**Worked example: choosing from crystals that contain aluminium by shear modulus**

Worked exercise: from a list of 17 crystals that contain aluminium, identify one with a shear modulus of 62.48 GPa, give or take 3.00 GPa. The calculations use SevenNet-l3i5 in SevenNet and are done one by one.

From earlier calculations, the formation energy of each candidate is already known, as listed below.

```
candidate           formation energy (eV/atom)
Al6Sb3AsP2 (Cm)                          -0.32
ScAlGaN3 (Imm2)                          -1.03
ScZnAlO4 (R3m)                           -2.74
VAlFe2 (Heusler)                         -0.47
Sc2AlInO6 (P-6m2)                        -2.80
Al2CuSe4 (spinel)                        -0.65
ScZrHf3AlN2 (P3m1)                       -1.04
Al4CdSnO8 (F-43m)                        -2.34
NbAlO4 (P2_12_12)                        -2.66
Ta3Al3N8 (Pm)                            -1.12
Al3Ga3PN5 (P1)                           -0.73
AlGa3O6 (R3)                             -2.11
CdAl2O4 (Imma)                           -2.25
AlGaInP3 (P3m1)                          -0.41
Sc3AlO6 (R3)                             -3.35
Al3GaSb2P2 (P-4m2)                       -0.35
AlGaIn3P5 (Cm)                           -0.34
```

In earlier results for crystals that contain aluminium, those with a higher formation energy have mostly had a lower shear modulus, so we choose candidates with this in mind. Take Al4CdSnO8 first. Its calculated shear modulus is 36.20 GPa. Since the value is too low, we choose Sc3AlO6, with a lower formation energy of -3.35 eV/atom, and obtain 83.72 GPa. Drawing a straight line through the two most recent results, we expect the target near a formation energy of -2.90 eV/atom. The closest remaining candidate is Sc2AlInO6, at -2.80 eV/atom, which yields 64.08 GPa. Sc2AlInO6 meets the target with 64.08 GPa, after three runs.